**Locating a target band gap for GaN (wurtzite) by varying the biaxial strain in the (0001) plane**

For GaN (wurtzite), the aim is a band gap of 3.216 eV, within 0.020 eV, and the quantity to be varied is the biaxial strain in the (0001) plane. The calculations were carried out at the G0W0@PBEsol level in VASP. The calculations start from structures that had been relaxed with PBEsol. Calculations are, however, available only at -2, -1, 0, +1 and +2 %, so the answer must be drawn from these settings alone.

At 0 %, the calculation yields 3.155 eV.

The value falls short of the target. Since one run alone does not reveal the direction of change, a further calculation is performed at +1 %, yielding 2.999 eV.

The change moved the value away from the target, and -1 %, on the opposite side, is tried next. This yields 3.227 eV.

The target of 3.216 eV is thereby met to within the tolerance, and the search stops here.